## Screening arsenic-doped crystals for a target change in volume per atom

I search 15 arsenic-doped crystals for a change in volume per atom of 1.97 %, within 0.10 %. Each candidate gets its own PBE calculation in CP2K 2026.2. The table below lists the distance to the site's neighbours of each candidate from earlier calculations.

| candidate | crystal structure | defect | mean distance to neighbours (Å) |
|---|---|---|---|
| Sr3SbN | Pm-3m | As-doped, cell of 35 atoms | 3.6652 |
| Pb6Te5Se | C2/m | As-doped, cell of 24 atoms | 3.0599 |
| Sn3Te2Se | P-3m1 | As-doped, −0.75% biaxial strain in the (0001) plane, cell of 24 atoms | 2.9692 |
| SiGe5 | R3 | As-doped, cell of 24 atoms | 2.5596 |
| ScPO4 | I4_1/amd | As-doped, cell of 36 atoms | 1.7084 |
| SiGe | P-3m1 | As-doped, cell of 32 atoms | 2.4707 |
| Cd2TeSe | R3m | As-doped, cell of 28 atoms | 2.6227 |
| PbSbS2Br | C2/m | As-doped, cell of 30 atoms | 2.8737 |
| Zr2Ge2PCl | P4mm | As-doped, cell of 24 atoms | 2.7715 |
| Si2Ge | P-3m1 | As-doped, −1.2% biaxial strain in the (0001) plane, cell of 54 atoms | 2.4690 |
| PbS | rock salt | As-doped, cell of 32 atoms | 2.9842 |
| Si2Ge3 | Cm | As-doped, cell of 30 atoms | 2.5042 |
| Si4SnC5 | R3m | As-doped, cell of 40 atoms | 2.2869 |
| Si4Ge7Sn | P3m1 | As-doped, cell of 36 atoms | 2.5645 |
| SiGe3 | P6_3mc | As-doped, −1.6% biaxial strain in the (0001) plane, cell of 32 atoms | 2.4811 |

I let earlier results for arsenic-doped crystals guide the choice. In those, the change in volume per atom is mostly smaller where the distance to the site's neighbours is larger.

First comes As-doped Pb6Te5Se. Its change in volume per atom is -2.28 %.

The value is too low. Next is As-doped ScPO4, with a smaller distance to the site's neighbours of 1.7084 Å, and it gives 1.93 %.

That is within the tolerance, so this is the crystal the search was for.